Finding the pressure at which CuGeO2 (P4/nmm) has the desired lattice parameter c

The aim is to find the pressure at which the lattice parameter c of CuGeO2 (P4/nmm) comes to 8.003 Å, within 0.020 Å. Calculations with PBE in VASP are used for this. Calculations are possible at 0, 2.5, 5 and 7.5 GPa and at no other settings.

The initial run at 0 GPa gives a value of 8.203 Å. The value obtained is too high. Physically, pressure usually shortens the lattice parameters. The search accordingly proceeds to 5 GPa, with a result of 7.880 Å. A straight line through the last two runs reaches the target at about 3.1 GPa. The nearest setting available is 2.5 GPa, which gives 8.008 Å. Since this is within the tolerance, the search is closed, having taken three runs in total.

A summary of the runs, in the sequence in which they were made, is given below.

\begin{tabular}{lr}
\hline
pressure (GPa) & c (Å) \\
\hline
0 & 8.203 \\
5 & 7.880 \\
2.5 & 8.008 \\
\hline
\end{tabular}